For AlB5N6 (Amm2), I want to know at which pressure the minimum direct gap equals 2.692 eV to within 0.020 eV. I run CP2K with LDA at a series of settings to find out. All structures were relaxed beforehand with rev-vdW-DF2, and I kept them fixed for the calculations reported here. My runs are restricted to 0, 1.5, 3, 4.5 and 6 GPa.

I started at 0 GPa, which gives 2.882 eV. Since the first value, taken at one end of the available settings, was too high, the remaining candidates all lie on a single side. Next comes 3 GPa, and it gives 2.699 eV. This meets the target within the tolerance, so I concluded the search after two runs.